Tuning the in-plane stress of SrMgF4 (Cmc2_1) by biaxial strain in the (001) plane

The aim was to find the biaxial strain in the (001) plane at which the in-plane stress of SrMgF4 (Cmc2_1) came to 0.733 GPa, within 0.200 GPa. The runs used CHGNet 0.3.0 in the chgnet package. Only a fixed set of settings was available for the simulations: -2, -1, +1 and +2 %.

The initial run was made at +2 % and gave 1.520 GPa. The value so far was too high. Since more stretching needs more tensile stress, the next run used +1 %, which gave 0.711 GPa. This result fell within the tolerance, so no further runs were needed. In all, the search took two runs.